Screening films with (001) faces for a chosen electron affinity

We search 11 films with (001) faces for one with an electron affinity of 3.474 eV, within 0.200 eV. Each candidate is calculated separately with PBEsol in GPAW. For each candidate, the band gap is known from earlier calculations:

```
candidate	crystal structure	film	band gap (eV)
SiGe2H(001)	–	10 Å, H-capped, H at the surface	0.88
In2O3(001)	C2/m	6.6 Å	0.92
Si(001)	diamond	5.4 Å, H-capped	1.91
Ca3Mo3S4O8(001)	–	8 Å, S at the surface	1.61
KF(001)	rock salt	10.6 Å	5.35
KVSe2(001)	C2/c	7.8 Å	0.27
PbSe(001)	rock salt	6.2 Å	1.10
CaF2(001)	Pnma	3.5 Å	7.49
SnTe(001)	rock salt	9.4 Å	0.20
TaSeN(001)	P2_1/c	5.6 Å	0.31
Na2S(001)	Pnma	12.5 Å	1.93
```

Among films with (001) faces, band gap and electron affinity mostly move in opposite directions: a larger band gap tends to mean a smaller electron affinity. This guides our choice.

The first candidate is Ca3Mo3S4O8(001). Its electron affinity comes out as 4.901 eV. Too high. Next is KF(001), whose band gap is larger, at 5.35 eV. The result is 0.710 eV. Too low. Next is Si(001), whose band gap is smaller, at 1.91 eV. The result is 3.453 eV. That matches 3.474 eV. The search ends after three runs.